Which strain along [110] under uniaxial stress gives Si2GeSn (P-4m2) a uniaxial stress of 0.729 GPa, to within 0.100 GPa? Calculations with PBE in GPAW 26.7.0 are used to find out. Consider only -1.6, -0.8, +0.8 and +1.6 %, since runs at any other setting are not possible here.

The run at +1.6 % returns 1.385 GPa. The current result is too high. It is known that more stretching needs more tensile stress. The search therefore moves to +0.8 %, which gives 0.694 GPa. The result is within the tolerance of the target value, so no further run is needed. The search took two runs. The exact value 0.729 GPa corresponds, by interpolation between runs, to about +0.841 %.